## Finding the share of Te replaced by Se that gives WMoTe4 (single layer) the wanted ionisation energy

To find out at which share of Te replaced by Se the ionisation energy of WMoTe4 (single layer) equals 4.834 eV within 0.020 eV, a series of PBEsol runs was made in VASP 6.6.1. Runs exist for 0, 50, 75 and 100 % and for no other settings.

A first calculation at 75 % comes out at 5.077 eV. The target is lower than that, but one point isn't enough to know which way to go. A run at 0 % gives 4.845 eV. That counts as a match for the target, and the search ends here after two runs.